# Searching crystals that contain rubidium for a target mean nearest-neighbour distance

This section identifies which of 16 crystals that contain rubidium has a mean nearest-neighbour distance of 3.541 Å, within 0.050 Å. We calculated candidates one by one with PBEsol in GPAW.

The table gives the mean atomic mass, known beforehand for all candidates.

```
candidate                  mean atomic mass (u)
Rb2PtF6 (Fm-3m)                           53.33
RbPbI3 (cubic perovskite)                134.67
Rb4VGaF12 (P-3m1)                         38.36
RbW (CsCl type)                          134.65
RbKMnF4 (I4mm)                            36.50
CsRbInAgCl6 (F-43m)                       65.38
CsRbGe2Br6 (Pm)                           84.31
RbIO3 (R3m)                               52.07
CsRbAgSbI6 (P4mm)                        120.94
RbKPtI6 (F-43m)                          120.12
RbNaF2 (R-3m)                             36.61
Rb2AgBiBr6 (Fm-3m)                        96.72
RbBi2 (cubic Laves)                      167.81
RbZr2PCl6 (P4/mmm)                        51.16
RbKNiF6 (F-43m)                           33.03
RbCaInP2 (P-4m2)                          60.46
```

The choice of candidates followed a trend from earlier results for crystals that contain rubidium. In these, the mean atomic mass and the mean nearest-neighbour distance mostly rise together. Rb2PtF6 was calculated first. It gives 2.185 Å. To raise the result, we chose RbBi2, whose mean atomic mass is higher (167.81 u). This gives 3.562 Å. The result lies within the tolerance. This crystal is the one sought for a target of 3.541 Å, found after two runs.